## Tuning the change in volume per atom of In6SbAs2P3 (P-4m2) by pressure

The search concerns In6SbAs2P3 (P-4m2) and asks which pressure brings its change in volume per atom to -5.51 %, within 0.30 %. The answer is obtained from GFN1-xTB calculations in tblite. Calculations are available only at 2, 4, 6 and 8 GPa.

At 8 GPa, the starting point, the calculation gives -9.68 %.

A value that is too low at the very edge of the range leaves only one direction open. Accordingly, 6 GPa is tried next, with a result of -7.78 %.

A straight line through the two most recent results suggests the target near 3.6 GPa. The closest available setting is at 4 GPa, and there the value is -5.61 %.

The result meets the target of -5.51 % within the tolerance, so the search stops after three runs.